Matching a required effective electron mass within crystals that contain scandium

I ask which of 11 crystals that contain scandium has an effective electron mass of 0.280 mₑ, within 0.010 mₑ, and calculate the effective electron mass for one candidate at a time with LDA (VWN) in FLEUR. The structures used here had been relaxed beforehand with r2SCAN, not with the method of the calculations themselves. The band gap of each candidate is known from earlier calculations and is listed below.

```
candidate,band gap (eV)
KScTi2O6 (Fm-3m),1.14
ScAgF4 (R-3m),2.21
LaLuYScO6 (R3),3.81
Sc2GaN3 (I4/mmm),0.34
YScGaN3 (Imm2),0.82
Y2ScInN4 (Cm),0.87
Sc4InN5 (R-3m),0.38
ScInN2 (P4/nmm),0.40
Y2ScGaN4 (Cm),0.68
Y6ScInN8 (R-3m),0.34
Sc3In2N5 (Immm),0.92
```

Earlier results for crystals that contain scandium show that those with a larger band gap mostly have a larger effective electron mass, and I use this to guide the choice. I start with Y2ScGaN4 and obtain 0.306 mₑ. That is too high, so I turn to a crystal with a smaller band gap: ScInN2, whose band gap is 0.40 eV. It gives 0.297 mₑ. Too high. I therefore pick Y6ScInN8, whose band gap is smaller at 0.34 eV, and obtain 0.275 mₑ. This crystal fits 0.280 mₑ, and it ends the search after three runs.